Which of the films with (110) faces has the required ionisation energy

Which of 12 films with (110) faces has an ionisation energy of 6.116 eV, within 0.100 eV? We calculated the ionisation energy for one candidate at a time with LDA in GPAW. The table gives the band gap of each candidate, taken from earlier calculations.

\begin{tabular}{lrrr}
\hline
candidate & crystal structure & film & band gap (eV) \\
\hline
AgGaS2(110) & I-42d & 5.9 Å & 1.6 \\
ZrO2(110) & I4\_1/amd & 5.6 Å & 4.0 \\
Sc2InN3(110) & I4/mmm & 4.5 Å & 1.1 \\
CsRb2Cl3(110) & – & 8 Å, Rb at the surface & 4.1 \\
ZnTe(110) & zinc blende & 6.4 Å & 1.3 \\
LiCl(110) & rock salt & 16.1 Å & 5.0 \\
In5Sb3As2(110) & – & 11 Å, As at the surface & 0.4 \\
CdTe(110) & zinc blende & 9.1 Å & 1.4 \\
SiO2(110) & I-4 & 18.5 Å & 3.8 \\
BeSe(110) & zinc blende & 7.2 Å & 2.4 \\
KNaH2(110) & P4/mmm & 7.7 Å & 2.4 \\
Ga2AsP(110) & – & 8 Å, As at the surface & 0.9 \\
\hline
\end{tabular}

For films with (110) faces, earlier results show that a larger band gap mostly goes with a higher ionisation energy. The choice of candidate follows this.

1. First up is CdTe(110): its ionisation energy comes out at 5.421 eV.
2. The result is below the target, so we moved to BeSe(110), whose band gap is larger at 2.4 eV. It gives 6.169 eV.

That identifies the crystal sought, and no further candidates are needed.